Which of the films with (101) faces has the wanted work function

Here the question is which of 11 films with (101) faces gives a work function of 5.7 eV. A deviation of 0.1 eV is allowed. The work function is calculated candidate by candidate, using PBEsol in GPAW 26.7.0.

Earlier calculations give the mean nearest-neighbour distance of each candidate. The table lists them.

| candidate | crystal structure | film | mean nearest-neighbour distance (Å) |
|---|---|---|---|
| BaCo2As2(101) | I4/mmm | 7.4 Å | 2.456 |
| SrNi2Ge2(101) | I4/mmm | 11.5 Å | 2.447 |
| Cu2GeSe4(101) | I-42m | 4.8 Å | 2.290 |
| NiRuSi4(101) | P4/mmm | 9.5 Å | 2.333 |
| NiW2(101) | I4/mmm | 8.9 Å | 2.523 |
| Ba3Zn6Bi2As4(101) | – | 12 Å, Bi at the surface | 2.695 |
| WSi2(101) | I4/mmm | 11.9 Å | 2.561 |
| Zr2Ir(101) | I4/mcm | 8.5 Å | 2.647 |
| MnPt(101) | P4/mmm | 8.9 Å | 2.624 |
| W2B(101) | I4/mcm | 7.2 Å | 2.282 |
| In(101) | I4/mmm | 8.1 Å | 3.254 |

Earlier results cover films with (101) faces. In them, the work function is mostly smaller where the mean nearest-neighbour distance is larger. This helps decide which candidate to try.

1. First comes WSi2(101). Its result is 5.1 eV.
2. The value is too low. The next crystal, Cu2GeSe4(101), has a smaller mean nearest-neighbour distance: 2.290 Å. It gives 5.6 eV.

The search ends here. This crystal is the one sought.